The question is what pressure brings the volume per atom of InAs (zinc blende) to 27.6 Å³, give or take 0.1 Å³. It is settled by PBEsol calculations in VASP 6.6.1. Runs are possible only at 0, 1, 2, 3 and 4 GPa.

Starting at 3 GPa, the value comes out at 26.9 Å³. The value so far is too low. Since pressure lowers the volume per atom, the next setting is 1 GPa, on the side this points to. It gives 27.8 Å³.

With the target between the results at 1 GPa and 3 GPa, the run at 2 GPa comes next and gives 27.3 Å³. Closest result: 1 GPa, at 27.8 Å³. It is still outside the tolerance. The target of 27.6 Å³ falls between the results for the neighbouring settings 1 GPa and 2 GPa, and a straight line between them reaches it at about 1.4 GPa. No setting fits.